We search for the biaxial strain in the (001) plane that sets the volume per atom of Na4CuPdF8 (P-1) to 12.668 Å³ within 0.020 Å³. Each run uses r2SCAN in the unnamed code. Calculations are available only at -1.2, 0, +1.2 and +2.4 %.

We begin with -1.2 %, which gives 12.393 Å³. The result to date is too low. The next step follows from the fact that stretching a crystal usually gives it more volume. Setting +1.2 % gives 12.668 Å³. It matches 12.668 Å³ within the tolerance. The search ends after two runs.